Among 13 crystals of space group P-6m2 that contain gallium, we look for one with a density of states near the Fermi level of 0.928 states/eV per atom, to within 0.030 states/eV per atom. Candidates are calculated one after another with PBEsol in Quantum ESPRESSO.

The table gives the mean nearest-neighbour distance of the candidates, taken from earlier calculations.

```
candidate  mean nearest-neighbour distance (Å)
Sc2GaAs2P                                 2.53
GaInN2                                    2.06
CaGa5                                     2.80
LaGaCd                                    2.92
Ga5Cd                                     2.92
LaGaIn                                    2.87
Ga2CuSiN4                                 1.89
LaMgGa                                    2.96
Ti4AlGaC2                                 2.28
MgGa5                                     2.82
LaZnGa                                    2.80
Ga2NiSnO6                                 1.96
LaGaHg                                    2.91
```

In earlier results for crystals of space group P-6m2 that contain gallium, the mean nearest-neighbour distance and the density of states near the Fermi level mostly rise together: a larger mean nearest-neighbour distance, a higher density of states near the Fermi level. This trend guides the search among the candidates. The search begins with Ga2CuSiN4, which gives 0.170 states/eV per atom. Since the value is below the target, we move to a larger mean nearest-neighbour distance and take LaGaHg, whose mean nearest-neighbour distance is 2.91 Å. The result is 0.754 states/eV per atom. The value is below the target. The next candidate, LaMgGa, has a larger mean nearest-neighbour distance of 2.96 Å and yields 0.951 states/eV per atom. This is the crystal that was looked for. The search took three runs.